# Screening of tungsten vacancies for a given defect formation energy

The aim was to find which of 12 tungsten vacancies has a defect formation energy of 5.24 eV, within 0.10 eV. Candidates were calculated one after another using PBE+D3(BJ) in GPAW.

For each candidate, the outward shift of the neighbours has been calculated previously. The values are collected below.

```
candidate  crystal structure                                              defect  mean outward shift of neighbours (Å)
W4TeSe7                 P3m1           W vacancy (site 2 of 4), cell of 35 atoms                                −0.016
WMoP2Cl2                P3m1                         W vacancy, cell of 23 atoms                                −0.110
W2TeS3                  Imm2           W vacancy (site 3 of 3), cell of 23 atoms                                 0.020
NbW3Se3S5                 Cm  W vacancy (next to 5 S and 1 Se), cell of 23 atoms                                 0.019
NbWSe4                 P-6m2                         W vacancy, cell of 23 atoms                                 0.007
NbWS4                  P-6m2                         W vacancy, cell of 23 atoms                                 0.037
WMoSeS3                 P3m1           W vacancy (site 1 of 2), cell of 35 atoms                                 0.031
W3MoSe8                 Pmm2           W vacancy (site 1 of 3), cell of 23 atoms                                −0.037
WMoTe2S2                P3m1                         W vacancy, cell of 23 atoms                                −0.029
WMoSe4                 P-6m2                         W vacancy, cell of 23 atoms                                −0.037
TaVW2Se8                Pmm2           W vacancy (site 1 of 2), cell of 23 atoms                                −0.030
WMoTe2Se2               P3m1                         W vacancy, cell of 23 atoms                                −0.014
```

Among tungsten vacancies, a larger outward shift of the neighbours mostly goes with a higher defect formation energy, according to earlier results. We use this to guide the search.

We started with the W vacancy in WMoP2Cl2, which gave 2.13 eV. With the result below the target, we turned to the W vacancy in WMoTe2Se2, whose outward shift of the neighbours of −0.014 Å is larger. It yielded 3.32 eV. To raise the result, the next candidate needed a larger outward shift of the neighbours. The W vacancy in NbWS4, with 0.037 Å, gave 6.33 eV. A straight line through the last two results puts the target at an outward shift of the neighbours of about 0.019 Å. Of the remaining candidates, the W vacancy in NbW3Se3S5 comes nearest, at 0.019 Å, and it gave 5.67 eV. A linear estimate based on the last two results points to an outward shift of the neighbours of about 0.007 Å. The next candidate was therefore the W vacancy in NbWSe4, at 0.007 Å, which gave 4.73 eV. The search ended without a match. Given the results so far and the rule that guided the search, the wanted crystal should have an outward shift of the neighbours between 0.007 Å and 0.019 Å. None of the untried candidates falls within this interval. The closest result was that of the W vacancy in NbW3Se3S5, at 5.67 eV.